Among 13 crystals that contain antimony, we seek one whose density equals 4.52 g/cm³ within 0.09 g/cm³. The density is computed with revPBE+D3 in SIESTA 5.4.2, for a single candidate per run.

The table below lists the mean atomic mass of each candidate, which is already known.

```
candidate,structure,mean atomic mass (u)
Na9SbP2,Immm,32.6
Sb2S3,R-3m,67.9
BiSb3S6,R3m,76.7
AlSb,zinc blende,74.4
GaIn3Sb4,P-43m,112.7
CsSbF6,R-3,46.1
Sb2Te3,R-3m,125.3
In3Sb2P,Imm2,103.2
Ga4SbP3,P-43m,61.7
GaIn2Sb3,I-4m2,110.8
Bi2Sb2Se3S3,R3m,99.5
BiSb3Se6,R3m,104.8
BiSb3Te6,R3m,134.0
```

Previous results for crystals that contain antimony suggest a rule we can use here: a higher mean atomic mass mostly comes with a higher density. We pick candidates accordingly.

For BiSb3Se6, the first candidate, the density is 6.18 g/cm³.

Too high. The next candidate should have a lower mean atomic mass, so we take Sb2S3, whose mean atomic mass is 67.9 u. Result: 4.56 g/cm³.

The search is complete: this is the crystal we were after, found after two runs.